Selecting among crystals of the CsCl type by volume per atom

Calculations with revPBE in SIESTA 5.4.2 are used to search 12 crystals of the CsCl type for one with a volume per atom of 11.6 Å³, within 0.7 Å³. Only one candidate is calculated at a time.

For all candidates, the mean atomic mass is known in advance. The values are as follows.

| candidate | mean atomic mass (u) |
|---|---|
| ZrPt | 143 |
| HfRu | 140 |
| FeMo | 76 |
| FeNi | 57 |
| LaHg | 170 |
| YMg | 57 |
| ZnAg | 87 |
| RuSi | 65 |
| CsCl | 84 |
| ZrRu | 96 |
| AlCo | 43 |
| TiRu | 74 |

The selection is guided by earlier results for crystals of the CsCl type, in which a higher mean atomic mass mostly accompanies a larger volume per atom.

The search is begun with TiRu, for which 14.9 Å³ is obtained. As the result is too high, FeNi is taken next, its mean atomic mass of 57 u being lower. The calculation gives 12.0 Å³. This result is within the tolerance of the target, so the search among the crystals is complete.